Finding a crystal with a set change in volume per atom among point defects in crystals that contain arsenic

Using MACE-MPA-0 in MACE, we calculate the change in volume per atom of 12 point defects in crystals that contain arsenic one by one until a value of −0.6 %, within 0.1 %, turns up.

The candidates and their distance to the site's neighbours, as found in earlier calculations, are these:

\begin{tabular}{lrrr}
\hline
candidate & crystal structure & defect & mean distance to neighbours (Å) \\
\hline
Cu2AuAsS4 & P-42m & P-doped, cell of 32 atoms & 2.1090 \\
MgSnAs2 & I-42d & In-doped, cell of 32 atoms & 2.6544 \\
AlGaAsN & P3m1 & C-doped, cell of 36 atoms & 2.0093 \\
Ga2InAs2P & P3m1 & 12.5\% Si & 2.3957 \\
Al4SbAs2P & Pmm2 & Se-doped, cell of 32 atoms & 2.5707 \\
Mn3Ni3AsP2 & P-6 & 25\% Bi & 2.6717 \\
NbAsP & C2/m & Se-doped, cell of 36 atoms & 2.3222 \\
Al2AsP & R3m & Zn-doped, +4.5\% biaxial strain in the (0001) plane, cell of 28 atoms & 2.5170 \\
GaIn2SbAs2 & P3m1 & 25\% Sn & 2.7305 \\
Ga4AsP3 & R-3m & Se-doped, cell of 32 atoms & 2.5024 \\
Al3GaAs2P2 & Pm & Pb-doped, cell of 32 atoms & 2.6932 \\
In2AsN & R3m & Hg-doped, cell of 28 atoms & 2.5201 \\
\hline
\end{tabular}

Among point defects in crystals that contain arsenic, a larger distance to the site's neighbours has mostly gone with a larger change in volume per atom in earlier results, and this guides which candidate we try.

We start with Pb-doped Al3GaAs2P2. Its change in volume per atom comes out as 2.1 %.

That result is too high, so a crystal with a smaller distance to the site's neighbours comes next: Se-doped Ga4AsP3, whose distance to the site's neighbours is 2.5024 Å. It gives 0.1 %.

A linear estimate based on the last two results gives a distance to the site's neighbours of about 2.4356 Å. The closest remaining candidate, Ga2InAs2P with 12.5% Si with 2.3957 Å, gives −0.7 %.

This is the crystal we were looking for, so the search ends here.